Which of the films that contain yttrium reaches a target surface energy

To identify which of 13 films that contain yttrium has a surface energy of 1.166 J/m² within 0.060 J/m², we calculate the candidates one at a time with PET-MAD-S 1.6 in UPET 0.3.1.

The following table gives the mean nearest-neighbour distance of each candidate as obtained in earlier calculations.

| candidate | crystal structure | film | mean nearest-neighbour distance (Å) |
|---|---|---|---|
| Y2AlSi2(100) | Immm | 6.1 Å | 2.691 |
| YGe(001) | Cmcm | 11.9 Å | 2.780 |
| YSn3(111) | Cu3Au type | 13.4 Å | 3.154 |
| YIrC2(010) | Amm2 | 11.6 Å | 1.852 |
| YScAlN3(11-20) | P3m1 | 6.4 Å | 2.007 |
| YHfCoNi(010) | Pmc2_1 | 15.4 Å | 2.551 |
| LuYSe2F2(11-20) | R-3m | 8.1 Å | 2.436 |
| YSc5N6(100) | C2/m | 13.8 Å | 2.224 |
| YSc4N5(110) | I4/m | 20.4 Å | 2.171 |
| YInN2(001) | I4_1/amd | 4.6 Å | 2.273 |
| YPt2Si2(100) | P4/nmm | 6.3 Å | 2.512 |
| YSc2InN4(100) | I-4m2 | 9.2 Å | 2.225 |
| YB4(100) | P4/mbm | 3.5 Å | 1.819 |

Earlier results for films that contain yttrium show that those with a larger mean nearest-neighbour distance mostly have a lower surface energy, and this trend guides the choice among the candidates.

Starting with Y2AlSi2(100), we find a surface energy of 1.479 J/m².

To bring the value down, we select YGe(001), whose mean nearest-neighbour distance of 2.780 Å is larger, and obtain 1.145 J/m².

This crystal meets the requirement, and no further candidates need checking.